Calculations with BLYP in SIESTA, made for one candidate at a time, are to find which of 11 crystals that contain gallium has a band gap of 3.232 eV, within 0.090 eV. Below, each candidate is listed with its mean atomic mass, which is already known.

```
candidate       structure  mean atomic mass (u)
YAlGa2N4             Cmm2                    39
AlGa2In3Cu6O12      P-31m                    45
YAl2GaN4               Pm                    34
GaInCu2O4           P-3m1                    47
Ta3Ga               Pm-3n                   153
GaAl3N4             P-4m2                    26
ScGa2BiO6              R3                    49
V3Ga                Pm-3n                    56
Nb3Ga               Pm-3n                    87
Al2GaIn3Cu6O12      P-31m                    43
GaInCu2O4            Pnnm                    47
```

The choice of candidates rests on earlier results for crystals that contain gallium: in these, a higher mean atomic mass usually comes with a smaller band gap. The search starts with V3Ga, which gives 0.000 eV. The result is too low. The next candidate therefore has a lower mean atomic mass: GaAl3N4, at 26 u, which gives 3.281 eV. This crystal meets the target, and the search ends after two runs.